The task is to find out at which strain along [001] under uniaxial stress the mean nearest-neighbour distance of GeSnSb2Te5 (Cm) equals 2.8753 Å, within 0.0007 Å, using calculations with r2SCAN in VASP. We can only run the calculations at the following settings: -1, 0, +1 and +2 %. Values in between are not available.

The first run, at 0 %, gives 2.8698 Å. Since the value is too low and we do not yet know which way to go, we add a run at −1 %, which gives 2.8754 Å. That is close enough to the target of 2.8753 Å, so the search stops here after two runs. Between the runs, the value should pass 2.8753 Å at about −0.98 %, if we interpolate.